Finding a target formation energy among crystals of space group I4/mmm

Which of 16 crystals of space group I4/mmm has a formation energy of -2.050 eV/atom, within 0.070 eV/atom? The formation energy is calculated for one candidate at a time with PBE in VASP.

The mean atomic mass of each candidate is already known and listed below.

```
candidate,mean atomic mass (u)
TiTaMo10,99.0
YNiB4,31.8
HfCr2Ni9,67.6
ZrGa8,72.1
BaRuBi2,164.1
Pb4P,172.0
Ni2W3,133.8
Ga3Sb2P,80.6
Ca2Cr6P5,42.1
LiTlRu2,103.4
Li3AuF4,36.7
TmMn4Al8,46.5
Ni2RuSi6,43.0
ZnPb2Se3,119.4
Co2NiCu,60.0
Hf2Ti3N5,57.1
```

Among crystals of space group I4/mmm, those with a higher mean atomic mass mostly have a higher formation energy. The search uses this as a guide.

1. Starting with Hf2Ti3N5 gives -1.723 eV/atom.
2. The result is above the target. The next candidate should have a lower mean atomic mass. Li3AuF4, at 36.7 u, gives -2.098 eV/atom.

This crystal is the match. The search took two runs.